# The shear modulus of crystals that contain magnesium and the choice of a suitable crystal

Among 12 crystals that contain magnesium, one is sought whose shear modulus equals 13.8 GPa within 2.0 GPa. The candidates are calculated one after the other with SevenNet-l3i5 in SevenNet 0.13.0.

Earlier calculations give the following values of formation energy for the candidates.

| candidate | structure | formation energy (eV/atom) |
|---|---|---|
| MgZn7Cd2Te10 | Pm | -0.51 |
| Mg2TiSiO6 | Cm | -2.80 |
| MgZnSiO4 | I2_12_12_1 | -2.40 |
| MgCd2Hg3S6 | P3m1 | -0.51 |
| Mg3PbTe2Se2 | Pm | -0.85 |
| Mg3SnO | Pm-3m | -1.07 |
| Mg2SnPF3 | P4/mmm | -1.88 |
| Mg3Zn4CdO8 | R-3m | -1.75 |
| MgZnCd2Hg2O6 | Cm | -1.04 |
| Mg14AgSb | P-6m2 | -0.05 |
| Mg2HfSiAs4 | I-4 | -0.39 |
| MgSb2O6 | P4_2/mnm | -1.76 |

The choice is guided by earlier results for crystals that contain magnesium: where the formation energy is higher, the shear modulus mostly takes a smaller value.

The first crystal calculated is MgZnCd2Hg2O6, with a result of 21.0 GPa. The value is too high. Taking MgZn7Cd2Te10 next, whose formation energy is -0.51 eV/atom and thus higher, gives 16.7 GPa. The last two results suggest, by a linear estimate, a formation energy of about -0.15 eV/atom. Mg14AgSb is closest among those left, at -0.05 eV/atom. It yields 9.2 GPa. A straight line through the last two results puts the target at a formation energy of about -0.33 eV/atom. Of the crystals left, Mg2HfSiAs4 comes nearest, with -0.39 eV/atom. It gives 12.3 GPa. This lies within the tolerance, and the crystal is accordingly the one sought.